# Search over biaxial strain in the (110) plane for a chosen mean nearest-neighbour distance in BaTiO3 (P4mm)

The aim is to find the biaxial strain in the (110) plane at which the mean nearest-neighbour distance of BaTiO3 (P4mm) reaches 2.0890 Å, to within 0.0004 Å. The mean nearest-neighbour distance is calculated with PBEsol in GPAW. Calculations are available only at the following settings: -2, -1, 0, +1 and +2 %.

A first calculation at -2 % gives 2.0976 Å.

With the first value too high at an end of the available range, all remaining settings lie on one side of it. Next comes 0 %, at which the result is 2.0937 Å.

A linear estimate based on the last two runs gives about +2.4 %. Taking the nearest available setting, +2 %, the result is 2.0890 Å.

This is within the tolerance, and the search ends after three runs.